# Finding a crystal with a set density of states near the Fermi level among crystals of four elements

This search asks which of 10 crystals of four elements has a density of states near the Fermi level of 0.165 states/eV per atom, within 0.010 states/eV per atom. We calculate the density of states near the Fermi level with LDA in Quantum ESPRESSO, one candidate at a time. The crystal structures come from an earlier relaxation with r2SCAN+D3(BJ).

The following table gives the known mean atomic mass for all candidates.

```
candidate	structure	mean atomic mass (u)
HfWTe2Se2	P-6m2	129
TiWTe2Se2	P-6m2	107
TiMoSe2S2	P3m1	61
TiSnSe3S	Pm	73
HfWSe2S2	P3m1	97
ScAuIN	R3m	96
AlB3P2N2	P3m1	19
Ga2CdSiO6	P-6m2	38
ZrHfSnTe6	P3m1	128
ZrReTe2S2	P-6m2	99
```

The search draws on a trend from earlier results: crystals of four elements with a higher mean atomic mass mostly have a higher density of states near the Fermi level.

For ScAuIN, the first candidate, the calculation yields 0.040 states/eV per atom.

Too low, so we choose ZrReTe2S2, whose mean atomic mass is higher at 99 u. Its result is 0.966 states/eV per atom.

Too high, so we choose HfWSe2S2, whose mean atomic mass is lower at 97 u. Its result is 0.168 states/eV per atom.

The result falls within the tolerance of the target, so this crystal is the one sought, found after three runs.